# Tuning the pressure to reach a chosen lattice parameter b in MoTe4Br (P-1)

Here is the question. At which pressure does the lattice parameter b of MoTe4Br (P-1) reach 7.6203 Å, within 0.0200 Å? We answer it with r2SCAN+D3(BJ) calculations in VASP. There are runs at 0, 1, 2 and 4 GPa. Those are the only settings we can use.

We start at 4 GPa. The result is 7.4824 Å. The value came out too low. What we know is that pressure usually shortens the lattice parameters. So 2 GPa is the sensible next step. It gives 7.6269 Å. That is close enough to the target. The search took two runs. Interpolating between the runs, exactly 7.6203 Å would come at about 2.09 GPa.